We calculate the band gap of 11 crystals that contain strontium one after the other with HSE06@PBE in GPAW 26.7.0, until a value lies within 0.2 eV of 5.4 eV. Before the property calculations, each structure was relaxed with PBE+D3(BJ). The mean atomic mass of each candidate is known in advance:

```
candidate            mean atomic mass (u)
SrPbAsBr (Pmm2)                     112.4
SrCaF4 (P4/nmm)                      33.9
Na4SrTe2F2 (P4/mmm)                  52.5
SrH4O3 (Pmc2_1)                      17.5
SrPbF4 (P4/nmm)                      61.8
SrPbAsI (Pmm2)                      124.2
Na4SrSe2F2 (P4/mmm)                  41.7
SrHI (P4/nmm)                        71.8
Sr2I3Br (P3m1)                      106.0
SrPbI2Br2 (C2/m)                    118.1
SrZrI2O2 (P4mm)                      77.4
```

Within crystals that contain strontium, earlier results link a higher mean atomic mass to a smaller band gap in most cases. Candidates are chosen with this in mind.

First, SrZrI2O2 is calculated. Its band gap is 2.3 eV. To bring the value up, SrH4O3 is chosen for its lower mean atomic mass of 17.5 u. It yields 6.2 eV. The last two results, on a straight line, place the target near a mean atomic mass of 29.8 u. We take SrCaF4, the closest of the rest at 33.9 u, and obtain 7.5 eV. For SrCaF4, the rule of thumb fails: the result moved away from the target. The mean atomic mass alone does not settle the matter, so the search goes on. To bring the value down, SrHI is chosen for its higher mean atomic mass of 71.8 u. It yields 4.1 eV. Joining the last two results by a straight line gives a mean atomic mass of roughly 57.3 u. Among those left, SrPbF4 is nearest at 61.8 u. It yields 5.4 eV. The calculation for SrPbF4 gives 5.4 eV, which meets the target. In total, five runs were needed.